Which of these 13 crystals that contain boron reaches a maximum zone-centre phonon frequency without LO shift of 985 cm⁻¹, within 20 cm⁻¹? We find out by running PBE in GPAW on one candidate after another. Here is the volume per atom for each candidate, taken from earlier calculations.

| candidate | structure | volume per atom (Å³) |
|---|---|---|
| TaB2 | P6/mmm | 9.22 |
| Ge2B13 | R-3m | 9.36 |
| B2PN | P3m1 | 8.87 |
| AlB2 | P6/mmm | 8.58 |
| BP2N | Pmm2 | 10.73 |
| HfB2 | P6/mmm | 9.99 |
| YB2 | P6/mmm | 12.05 |
| B2SbAs | P-4m2 | 16.04 |
| AlBN2 | P3m1 | 8.38 |
| AlBP2 | P3m1 | 16.17 |
| SrBIF4 | F-43m | 18.37 |
| AlBP2 | P-4m2 | 16.06 |
| Al3BAs4 | P-4m2 | 21.05 |

For crystals that contain boron, earlier results suggest a simple rule: a larger volume per atom mostly means a lower maximum zone-centre phonon frequency without LO shift. We follow it here.

We begin with AlBP2 (P-4m2), which gives 658 cm⁻¹.

Too low, so we move to a smaller volume per atom and try AlBN2 (8.38 Å³), which gives 1007 cm⁻¹.

A straight line through the last two results puts the target at a volume per atom of about 8.86 Å³. Of those left, B2PN comes nearest (8.87 Å³), and it gives 955 cm⁻¹.

Since the result is below the target, we pick AlB2, with a smaller volume per atom of 8.58 Å³. Result: 974 cm⁻¹.

That matches 985 cm⁻¹ within the tolerance, so this crystal is our answer.